Task: find which of 14 crystals of space group Cm has a maximum zone-centre phonon frequency without LO shift of 145.16 cm⁻¹ within 20.00 cm⁻¹, calculating the maximum zone-centre phonon frequency without LO shift with MACE-MPA-0 in MACE 0.3.16 for one candidate at a time. The mean atomic mass, already known, is listed for each candidate:

```
candidate,mean atomic mass (u)
Mg3PbTe2Se2,86.7
Sc2InBN4,33.9
Al2Ga3AsP4,46.2
Al2Ga3InSb6,92.4
Ca2Mg4Bi3As,87.9
MnFe4Ni11,57.7
GaInBSb3,93.4
TaNbP2,84.0
In6Sb3As2P,102.9
W5Si6Ge4,91.9
HfSi3Ge2C2,54.0
GeSnTe2,111.6
LuAlGa2O6,43.7
MgSnS3,47.8
```

Guide: for crystals of space group Cm, earlier results show a lower maximum zone-centre phonon frequency without LO shift mostly where the mean atomic mass is higher.

The first run, for Ca2Mg4Bi3As, gives 255.70 cm⁻¹.

The result is too high. GaInBSb3, with the higher mean atomic mass of 93.4 u, follows and gives 428.60 cm⁻¹.

The rule of thumb fails for GaInBSb3: its result is further from the target. Mean atomic mass does not settle it, so the search continues. To come down, the search turns to a higher mean atomic mass: GeSnTe2 (mean atomic mass 111.6 u) yields 151.82 cm⁻¹.

This crystal is therefore the answer, found after three runs.